# Finding a target elastic constant C12 among crystals that contain iodine

The goal here is to find, among 9 crystals that contain iodine, one with an elastic constant C12 of 27.70 GPa, within 2.00 GPa. Candidates were calculated one after another with PET-MAD-S 1.6 in UPET.

Below, each candidate is listed with its formation energy as found in earlier calculations.

| candidate | structure | formation energy (eV/atom) |
|---|---|---|
| RbIBr2 | P4/mmm | -0.992 |
| Pb2SbI | P4/mmm | -0.205 |
| TlPbI3 | cubic perovskite | -0.759 |
| Na3ICl2 | P-3m1 | -1.915 |
| BaSrI2F2 | R-3m | -2.942 |
| Au4IN | I-4m2 | 0.555 |
| Li4IN | R-3m | -0.783 |
| Sn2SbI | P4/mmm | 0.006 |
| CaHgI3 | R3c | -1.236 |

For crystals that contain iodine, previous calculations suggest a simple rule: where the formation energy is higher, the elastic constant C12 is mostly higher. The next candidate is picked accordingly.

The search begins with RbIBr2, which gives 6.84 GPa. The value falls short, which points to a crystal with a higher formation energy. Next is Sn2SbI (0.006 eV/atom), giving 41.20 GPa. A straight line through the last two results puts the target at a formation energy of about -0.386 eV/atom. Of the crystals left, Pb2SbI comes nearest (-0.205 eV/atom), and it gives 45.87 GPa. The result for Pb2SbI moved away from the target, against the rule of thumb, so the formation energy is not all that matters. The search continues. Since the value is too high, the next candidate should have a lower formation energy. That is Li4IN, at -0.783 eV/atom, and it yields 28.97 GPa. That matches the target of 27.70 GPa, and the search ends with this crystal.